We search 14 crystals of space group P3m1 that contain copper for a density of states near the Fermi level of 0.9 states/eV per atom, within 0.1 states/eV per atom, calculating one candidate at a time with PBEsol in VASP 6.6.1. For each candidate, the volume per atom from earlier calculations is given in the table.

```
candidate	volume per atom (Å³)
InCuSnBi	24.526
CoNi2Cu	10.620
MgCdCu2O4	12.008
MgCuNF	13.308
InCuAuSn	20.004
GaCuTeO	18.139
Al2Cu2Au3Pd2	14.673
Al4CoCu3	13.269
Al3CuIr	15.195
InCo3CuAg	13.070
In4Cu3Au	18.524
HfCo2Cu	13.350
Ni2CuIr3	12.737
Co2CuW	12.255
```

The choice is guided by earlier results for crystals of space group P3m1 that contain copper, in which a larger volume per atom mostly coincides with a lower density of states near the Fermi level.

For the first candidate, Co2CuW, the density of states near the Fermi level comes out as 1.1 states/eV per atom. This lies above the target. With its larger volume per atom of 14.673 Å³, Al2Cu2Au3Pd2 is calculated next and gives 0.3 states/eV per atom. Joining the last two results by a straight line gives about 12.860 Å³ as the volume per atom for the target. Ni2CuIr3, with 12.737 Å³, is nearest among those left and gives 1.3 states/eV per atom. From a straight line through the two latest results, the target corresponds to a volume per atom of roughly 13.511 Å³. Among the remaining crystals, HfCo2Cu (13.350 Å³) is closest. Its result is 0.9 states/eV per atom. With a result inside the tolerance, this is the crystal sought, found after four runs.